### Finding a crystal with a given ionisation energy among films with (010) faces

Which of 10 films with (010) faces has an ionisation energy of 5.50 eV, within 0.07 eV? We calculated the ionisation energy one candidate at a time with revPBE+D3(BJ) in CP2K 2026.2. The crystal structures had been relaxed beforehand with PBEsol.

The table below lists the band gap of each candidate, as known from earlier calculations.

| candidate | crystal structure | film | band gap (eV) |
|---|---|---|---|
| Ga3InAs2P2(010) | Cm | 8.0 Å | 1.22 |
| GaAlP2(010) | Pmc2_1 | 6.7 Å | 1.85 |
| SiGeSn(010) | Cm | 6.2 Å, H-capped | 1.53 |
| MgZnO2(010) | Pmc2_1 | 11.2 Å | 1.81 |
| AlIn4Sb2P3(010) | Cm | 8.5 Å | 1.19 |
| GeTe2O6(010) | P2_1/c | 13.8 Å | 2.53 |
| CaMgSi(010) | Pnma | 8.8 Å | 0.35 |
| AlGaBP3(010) | Imm2 | 3.6 Å | 1.32 |
| RbBSe3(010) | P2_1/c | 12.3 Å | 1.72 |
| Ga2Se3(010) | – | 12 Å, Se at the surface | 1.34 |

Among films with (010) faces, a larger band gap has mostly gone with a higher ionisation energy in earlier results, and this guides which candidate to try.

The search began with GeTe2O6(010), with a result of 6.59 eV. The value is above the target, and the next candidate therefore has a smaller band gap. For GaAlP2(010), with 1.85 eV, the result is 5.49 eV. This is within the tolerance, so the crystal sought has been found after two runs.